## Tuning the mean nearest-neighbour distance of Sc3In2N5 (C2/m) by thickness of a film with (100) faces

For Sc3In2N5 (C2/m), the mean nearest-neighbour distance should reach 2.179 Å, give or take 0.004 Å. The setting varied is the thickness of a film with (100) faces, and each run uses PET-OMAD-S in UPET 0.3.1. Runs are available only at the following settings: 4.6, 9.2, 13.8 and 18.4 Å.

The first run, at 18.4 Å, gives 2.191 Å.

A first run at the edge of the range gave too high a value. There is nothing further out to try, so the search moves inward to 13.8 Å, which yields 2.179 Å.

At 13.8 Å the value is 2.179 Å, which meets the target of 2.179 Å. This took two runs in all.